## The lattice parameter b of Si7Ge3 (Imm2) as a function of pressure

Target: a lattice parameter b of 3.828 Å for Si7Ge3 (Imm2), within 0.004 Å. Setting: pressure. Method: LDA in CP2K. Calculations are available only at 0, 2, 4 and 6 GPa.

The search begins at 0 GPa, with a result of 3.853 Å. The value so far is too high. Since pressure usually shortens the lattice parameters, the next run uses 4 GPa. It gives 3.802 Å. The last two runs suggest, by a straight line, about 2.0 GPa. The closest setting we can use is 2 GPa. It yields 3.827 Å. It matches the target of 3.828 Å within the tolerance. No further runs are needed.